The search covers 9 crystals of space group I4/mcm. For each candidate, VASP 6.6.1 calculates the maximum zone-centre phonon frequency without LO shift with PBE. The target is 1520.2 cm⁻¹, with a tolerance of 30.0 cm⁻¹.

Earlier calculations provide the starting data. The table lists the mean nearest-neighbour distance for each candidate.

```
candidate  mean nearest-neighbour distance (Å)
Na2Zn                                    3.043
In2Ni                                    2.754
LaScO3                                   2.162
Na2Au                                    2.996
AlInO3                                   1.957
LiInTe2                                  3.004
SrSnO3                                   2.189
Ta2Ir                                    2.697
KCuH3                                    1.849
```

In earlier results for crystals of space group I4/mcm, the mean nearest-neighbour distance and the maximum zone-centre phonon frequency without LO shift mostly move in opposite directions. Candidates with a larger mean nearest-neighbour distance are therefore expected to have a lower maximum zone-centre phonon frequency without LO shift. This guides the choice.

1. The first candidate is Ta2Ir. Its maximum zone-centre phonon frequency without LO shift comes out as 253.7 cm⁻¹.
2. This result is too low. The next candidate therefore has a smaller mean nearest-neighbour distance. It is KCuH3, with a mean nearest-neighbour distance of 1.849 Å. Its result is 1536.6 cm⁻¹.

This crystal meets the tolerance. The search among candidates is complete.